**Locating a target formation energy among crystals that contain nickel**

Here the task is to find, among 15 crystals that contain nickel, a crystal with a formation energy of 0.302 eV/atom, within 0.030 eV/atom. The formation energy is calculated in SIESTA 5.4.2 with PBEsol, candidate by candidate. Previous calculations provide the mean nearest-neighbour distance for all candidates.

```
candidate    structure  mean nearest-neighbour distance (Å)
Al4Co3Ni            R3                                 2.37
NbCo2NiSi2      Pmn2_1                                 2.33
InNi2Cu         P4/mmm                                 2.60
MnNiSb           I-4m2                                 2.53
NiSe         NiAs type                                 2.49
YNiSi3            Cmmm                                 2.39
YNi3        Cu3Au type                                 2.68
Ni6Sn2BiSb        Pmm2                                 2.48
Co2NiSi6          Cmmm                                 2.30
Ni4P3S5             R3                                 2.20
Co4Ni             C2/m                                 2.44
Ni3Ag3Sn2        P-6m2                                 2.73
NiAgPBr            R3m                                 2.36
NiWMo             P3m1                                 2.63
Li4NiPdAs4        C2/m                                 2.52
```

Previous results for crystals that contain nickel show mean nearest-neighbour distance and formation energy rising mostly together, those with a larger mean nearest-neighbour distance having a higher formation energy. This guides the selection.

The first candidate is Co4Ni, whose formation energy comes out as 0.010 eV/atom.

The value falls short of the target, so the search moves to a larger mean nearest-neighbour distance, taking NiWMo (2.63 Å). Its result is 0.303 eV/atom.

This crystal is therefore the one sought, and the search ends.